We search 11 crystals that contain lithium for a crystal with a mean nearest-neighbour distance of 2.766 Å, accepting deviations up to 0.020 Å. Each candidate is calculated separately with LDA in SIESTA.

The table below gives the known mean atomic mass of all candidates.

```
candidate      structure  mean atomic mass (u)
Na2Li2SeS            R3m                 28.48
NaLiMg2F6           Amm2                 19.25
Li2ZnGeSe2S2        Fmm2                 46.74
LiGa3         Cu3Au type                 54.03
Li2InRh            F-43m                 57.90
BaLiAs             P-6m2                 73.06
LiGaS2              P3m1                 35.20
LiBi           NiAs type                107.96
LiIn2Ir          Heusler                107.20
LiInSe2           Pna2_1                 69.93
Li2RuSb2            Cmcm                 71.69
```

Since earlier results for crystals that contain lithium show a larger mean nearest-neighbour distance mostly accompanying a higher mean atomic mass, this relation serves as a guide in the search.

The first candidate is Li2ZnGeSe2S2, for which the mean nearest-neighbour distance comes out as 2.320 Å. To raise the value toward the target, a crystal with a higher mean atomic mass is chosen next: LiIn2Ir, at 107.20 u, which gives 2.775 Å. Since the value falls inside the tolerance, the search ends here with this crystal as the one sought.